Suppose we need a crystal with a bulk modulus of 157 GPa, within 6 GPa, and we have 11 crystals that contain aluminium to choose from. The bulk modulus is calculated with PBE in VASP, one candidate at a time. Before we start, it helps to look at what earlier calculations tell us. The following table gives the mean nearest-neighbour distance for each candidate.

```
candidate,mean nearest-neighbour distance (Å)
GaAl3N4 (P-43m),1.914
Al4InAs2P3 (R3m),2.418
Al3InAs4 (P-43m),2.512
Al2GaInN4 (Pm),1.936
NbAlO4 (Cmmm),1.959
ScAlGa2N4 (P3m1),1.964
Al4Sb3As (P-43m),2.594
GaAlSb2 (Pmc2_1),2.689
AlHO2 (Pmn2_1),1.369
AlGa3Sb2As2 (Fmm2),2.560
TaAlFe2 (Heusler),2.557
```

We can let earlier results guide the search. Among crystals that contain aluminium, those with a larger mean nearest-neighbour distance have mostly shown a lower bulk modulus.

For Al2GaInN4, the first candidate, the result is 166 GPa.

To bring the value down toward the target, we pick a crystal with a larger mean nearest-neighbour distance, namely NbAlO4 with 1.959 Å. It yields 205 GPa.

With NbAlO4, the value went the wrong way, so the mean nearest-neighbour distance cannot be the only thing that counts. The search goes on. Since the result is too high, the next candidate should have a larger mean nearest-neighbour distance. Al4InAs2P3, at 2.418 Å, gives 71 GPa.

That falls short of the target, so we move to a smaller mean nearest-neighbour distance and calculate ScAlGa2N4 (1.964 Å). The result is 163 GPa.

So this is the crystal we were looking for, with a result close enough to 157 GPa. The search took four runs.